At which pressure does the minimum optical phonon frequency of Al2Pt (antifluorite) come to 219 cm⁻¹, within 1 cm⁻¹? We settle this by calculations with PET-OMat-S in UPET. Calculations are available only at the following settings: 0, 1.5, 3 and 4.5 GPa.

The search opens with a run at 1.5 GPa, which gives 221 cm⁻¹.

This is too high, and from one run alone we cannot tell which way to go. A second run at 0 GPa gives 216 cm⁻¹.

Between 0 GPa and 1.5 GPa the result passes through 219 cm⁻¹, but no available setting lies close enough to it. The best we can offer is 1.5 GPa, which gives 221 cm⁻¹. If the results change linearly between the two settings, the target would be met at about 0.9 GPa.